**Finding a crystal of a chosen band gap among crystals that contain rubidium**

Sought: which of 14 crystals that contain rubidium has a band gap of 3.232 eV, within 0.200 eV. The band gap is calculated with MS2 in GPAW, one candidate at a time. The geometries used here come from an earlier relaxation with PBE.

The candidates, with their known mean atomic mass:

\begin{tabular}{lrr}
\hline
candidate & structure & mean atomic mass (u) \\
\hline
CsRb & CsCl type & 109.2 \\
Rb2Na2PBr & P4mm & 54.6 \\
RbNa3F4 & Cmmm & 28.8 \\
RbKHgO2 & I4mm & 71.4 \\
CsRb3I2Br2 & I4/mmm & 100.4 \\
RbKCd2F6 & Fm-3m & 46.3 \\
RbSnIBr2 & P4/mmm & 98.2 \\
RbKZn2F6 & Fm-3m & 36.9 \\
RbSrIBr2 & P4/mmm & 92.0 \\
RbPbIBr2 & P4/mmm & 115.9 \\
RbNa3F4 & Pm-3m & 28.8 \\
RbIO4 & I4\_1/a & 46.1 \\
RbNa3F4 & Imma & 28.8 \\
RbAu3O2 & P-3m1 & 118.1 \\
\hline
\end{tabular}

Among crystals that contain rubidium, a higher mean atomic mass has mostly gone with a smaller band gap in earlier results. The choice is guided by this.

RbKHgO2 is calculated first. Its band gap comes out as 2.439 eV.

Since the last value falls short of the target, a candidate with a lower mean atomic mass is chosen. Rb2Na2PBr (54.6 u) gives 0.599 eV.

The result for Rb2Na2PBr moved away from the target, against the rule of thumb. So the mean atomic mass is not all that counts. The search continues. To bring the result up, RbNa3F4 (Cmmm) is calculated next, with a lower mean atomic mass of 28.8 u. It gives 5.717 eV.

A straight line through the last two points meets the target at a mean atomic mass of about 41.3 u. RbKZn2F6 is taken as nearest, at 36.9 u, and gives 3.801 eV.

A linear estimate from the last two results places the target near a mean atomic mass of 39.3 u. The closest remaining candidate, RbIO4 at 46.1 u, gives 3.272 eV.

This crystal is the one sought, and the search ends.